We search 16 crystals of space group I-4m2 for one with a mean nearest-neighbour distance of 1.802 Å to within 0.040 Å. Candidates are calculated one after another using HSE06 in the unnamed code. As a guide, the known values of the mean atomic mass are listed below for each candidate.

| candidate | mean atomic mass (u) |
|---|---|
| LuScAs2O8 | 41.48 |
| Ga3As2N | 62.17 |
| Mg2Cd3Te5 | 102.38 |
| Ga3As2P | 65.00 |
| Zn3Cd2SeS4 | 62.82 |
| SrCuPdGe2 | 80.57 |
| Ga2CuPSe2 | 65.32 |
| Cd5S4O | 70.63 |
| Zn3Be2SeS4 | 42.14 |
| Mg2Cd3Se5 | 78.07 |
| LuScV2O8 | 37.48 |
| Zn3Hg2SeS4 | 80.45 |
| Mg2Cd3S5 | 54.61 |
| SiGeSn2O8 | 38.84 |
| Al2CuAsS2 | 42.76 |
| SrCu4PbO4 | 61.30 |

For crystals of space group I-4m2, earlier results indicate that the mean nearest-neighbour distance is mostly larger when the mean atomic mass is higher. The search makes use of this.

The first candidate is Ga2CuPSe2, with a mean nearest-neighbour distance of 2.396 Å. This is too high, so a crystal with a lower mean atomic mass comes next: LuScV2O8, whose mean atomic mass is 37.48 u. It gives 1.778 Å. The search thus ends with this crystal, which meets the target within the tolerance.